### Setting the ionisation energy of Re3Te2Se2Br (single layer) through the biaxial strain in its plane

Target: an ionisation energy of 6.34 eV for Re3Te2Se2Br (single layer), within 0.01 eV. The setting varied is biaxial strain in its plane, and each run is carried out with HSE06@PBE in GPAW 26.7.0. These calculations start from structures that had already been relaxed with PBE. The workflow supports runs at the following settings only: 0, +0.5, +1 and +1.5 %.

The first run, at 0 %, gives 6.25 eV. With the first run at the limit of the range giving too low a value, the remaining settings all lie on one side of it. Of these, +0.5 % is taken next. The result is 6.30 eV. A straight line through the last two runs reaches the target at about +0.90 %. The nearest available setting is +1 %, which gives 6.34 eV. As this falls within the tolerance, the search is complete after three runs.